The task is to find the biaxial strain in the (001) plane at which Al2O3 (Pna2_1) has an in-plane stress of -9.574 GPa. A deviation of 0.900 GPa is allowed. Each run is a calculation with r2SCAN+D3(BJ)-ATM, done in the unnamed code. Only the following settings can be computed: -2, -1, +1 and +2 %.

The first setting is +1 %. The value there is 4.613 GPa.

The value so far is too high. We know that more stretching needs more tensile stress. So the next setting is -1 %, on the side this points to. It gives -4.847 GPa.

A straight line through the last two runs reaches the target at about -2.0 %. The nearest setting available is -2 %. It gives -9.917 GPa.

This value is close enough to the target of -9.574 GPa. The search stops here.